Task: find, among 11 crystals of space group I-4m2 that contain sulfur, a crystal whose band gap is 1.15 eV (tolerance 0.06 eV). Method: PBE, program: unnamed code, one candidate per run. The following table lists the mean atomic mass of the candidates, which is known beforehand.

```
candidate  mean atomic mass (u)
CdS                       72.23
Zn5Se2S3                  58.10
BeCd2S3                   55.00
Zr3S2                     67.56
Ag2PdS2                   77.26
Zn5S3O2                   45.51
CdHg2S3                  101.63
MnS                       43.50
Cd3Se2S                   87.87
ZnCd2S3                   64.40
Zn3S2O                    46.04
```

For crystals of space group I-4m2 that contain sulfur, earlier results indicate that the band gap is mostly smaller where the mean atomic mass is higher. The choice of candidates follows this trend.

Zn5S3O2 is calculated first and gives 0.84 eV.

Too low, so a lower mean atomic mass is chosen: MnS, at 43.50 u. Result: 1.13 eV.

The result is within the tolerance, so this is the crystal that was looked for.